This section looks at the density of Sb (Pm-3m). We look for the pressure where it equals 7.05 g/cm³, within 0.01 g/cm³. All runs use r2SCAN in VASP. Only the following settings are possible for the runs: 0, 0.5, 1, 1.5 and 2 GPa.

At 0 GPa, the first run gives 6.88 g/cm³. The value so far is too low. We know that pressure raises the density. So the next run used 1 GPa. It gave 6.99 g/cm³. We draw a straight line through the last two results. It meets the target at about 1.55 GPa. So we run at 1.5 GPa, the closest available setting, and get 7.05 g/cm³. This result is within the tolerance. The search took three runs in total.